The aim here is to find the pressure at which Cu2Te (antifluorite) attains a density of 7.46 g/cm³, to within 0.04 g/cm³. The density is computed with PBE in VASP 6.6.1. It should be kept in mind that the calculations were restricted to 0, 3, 6 and 9 GPa.

Starting at 6 GPa, the result is 7.72 g/cm³.

The current value is too high, and the physics offers a clear guide here: pressure raises the density. Following this, the search turns to 3 GPa, where the value is 7.47 g/cm³.

The value falls within the tolerance, and the search stops here, having used two runs.